Among 8 crystals of space group R3m, the aim is to find one whose density of states near the Fermi level equals 0.213 states/eV per atom to within 0.030 states/eV per atom. Candidates are calculated one after another with r2SCAN+rVV10 in VASP. The crystal structures used in these calculations had previously been relaxed with r2SCAN+D3(BJ).

The following table gives the known mean atomic mass of every candidate.

| candidate | mean atomic mass (u) |
|---|---|
| TaTeS | 113.54 |
| GaSbTe2Se | 105.13 |
| TaSeS | 97.33 |
| In3SbTe6 | 123.18 |
| NbTeS | 84.19 |
| GaBiSb2Te6 | 128.78 |
| AlBiSb2Te6 | 124.51 |
| TaSe2 | 112.96 |

Within crystals of space group R3m, earlier results link a higher mean atomic mass to a smaller value of density of states near the Fermi level in most cases. The candidates are chosen accordingly. The search starts with AlBiSb2Te6, whose density of states near the Fermi level comes out as 0.029 states/eV per atom. To raise the value, the next candidate is TaTeS, with a lower mean atomic mass of 113.54 u. Its result is 0.848 states/eV per atom. A linear estimate from the last two results puts the target near a mean atomic mass of 122.05 u. The nearest remaining candidate is In3SbTe6 (123.18 u), which yields 0.204 states/eV per atom. The result for In3SbTe6, 0.204 states/eV per atom, lies within the tolerance, which ends the search after three runs.